Target minimum direct gap among crystals that contain magnesium

optB88-vdW calculations in SIESTA 5.4.2, one candidate at a time, seek a minimum direct gap of 5.65 eV (within 0.20 eV) among 11 crystals that contain magnesium. The structures used here are those relaxed with r2SCAN. The mean atomic mass of each candidate is already known:

| candidate | structure | mean atomic mass (u) |
|---|---|---|
| Mg2Zn2SeS3 | P3m1 | 44.3 |
| MgAl2O4 | spinel | 20.3 |
| Ba2MgSO6 | Fm-3m | 42.7 |
| Mg2Cd2HgTeSe4 | C2 | 91.8 |
| Mg2GaIn3O8 | R-3m | 42.2 |
| MgZnO2 | Pmc2_1 | 30.4 |
| MgTiO3 | P4mm | 24.0 |
| MgMoN2 | P6_3/mmc | 37.1 |
| MgSnPb2Te4 | P2/m | 133.5 |
| MgZn4S5 | R3m | 44.6 |
| MgHf2O5 | Cmcm | 57.7 |

Among crystals that contain magnesium, those with a higher mean atomic mass have mostly had a smaller minimum direct gap in earlier results, and the choice of candidates follows this. The first candidate is MgHf2O5, with a minimum direct gap of 4.98 eV. Too low, hence a lower mean atomic mass. Mg2Zn2SeS3, at 44.3 u, gives 2.05 eV. Mg2Zn2SeS3 moved the result away from the target, so the mean atomic mass is not the only factor. The search continues. Since the value is too low, the search moves to a lower mean atomic mass: MgAl2O4 (20.3 u), giving 5.54 eV. With the result inside the tolerance of the target, this crystal is the one sought. The search took three runs.